Setting the density of BP (wurtzite) by share of B replaced by Al

Target: a density of 2.72 g/cm³ for BP (wurtzite), within 0.03 g/cm³. Setting: share of B replaced by Al. Method: LDA in GPAW 26.7.0. Runs can be done only at 0, 33.3, 50, 83.3 and 100 %, and at no other settings.

Run one is at 100 % and comes out at 2.39 g/cm³.

Run one used an extreme setting, and its value was too low. That leaves settings on one side only, and 50 % comes next, giving 2.71 g/cm³.

This is close enough to 2.72 g/cm³, and the search ends.